### Finding a target band gap among crystals that contain scandium

Which of 11 crystals that contain scandium has a band gap of 3.7 eV, within 0.1 eV? The band gap is calculated for one candidate at a time, with PBEsol in FLEUR. For all candidates, the mean atomic mass is known in advance:

\begin{tabular}{lrr}
\hline
candidate & structure & mean atomic mass (u) \\
\hline
YScN2 & Fd-3m & 40 \\
ScGa3 & Cu3Au type & 64 \\
ScTaO4 & C2/c & 48 \\
LaYSc2O6 & P3m1 & 41 \\
ScGaO3 & R3c & 33 \\
YSc2InN4 & I4/mmm & 44 \\
Sc2ZnCd & Heusler & 67 \\
Sc2CdO4 & spinel & 38 \\
KScO2 & R-3m & 29 \\
ScVGa2 & Pmmm & 59 \\
Li6ScPb & R-3m & 37 \\
\hline
\end{tabular}

The choice is guided by earlier results for crystals that contain scandium, which show that those with a higher mean atomic mass mostly have a smaller band gap.

For YScN2, taken first, the result is 0.0 eV.

This is too low, so a crystal with a lower mean atomic mass is chosen next: KScO2, with a mean atomic mass of 29 u. It gives 3.6 eV.

After two runs, KScO2 is found to have 3.6 eV, which meets the target of 3.7 eV.